This search covers 14 crystals that contain silicon. The goal is a band gap of 0.820 eV within 0.200 eV, and candidates are calculated one after another using G0W0@PBEsol in VASP. Keep in mind that the geometries come from an earlier relaxation with r2SCAN. The mean atomic mass is already known for every candidate and is listed below.

```
candidate,mean atomic mass (u)
SnSiO4 (Cmmm),35
SiGe (Ama2),50
NiSi2 (fluorite),38
TiSi2GeO8 (P-1),25
Si7Sn (Amm2),39
Si3Ge2SnN8 (Cc),33
HfSi3Ge2N8 (Cc),37
BeCu2SiSeS3 (Cm),42
CoSi2 (fluorite),38
MgSiO3 (R-3),20
Ru4Si3Ge (R3),70
Si3GeSn2N8 (Cc),36
Si3Sn3N8 (Cc),39
CaCu2SiSeS3 (Cm),46
```

For crystals that contain silicon, previous results indicate that the band gap mostly falls as the mean atomic mass rises: a higher mean atomic mass tends to mean a smaller band gap. The choice of candidate follows this trend.

Run 1: Ru4Si3Ge, giving 0.273 eV. Too low. We move to a crystal with a lower mean atomic mass, namely SiGe (50 u), which gives 0.855 eV. This crystal meets the target of 0.820 eV within the tolerance, so it is the one we were looking for, found after two runs.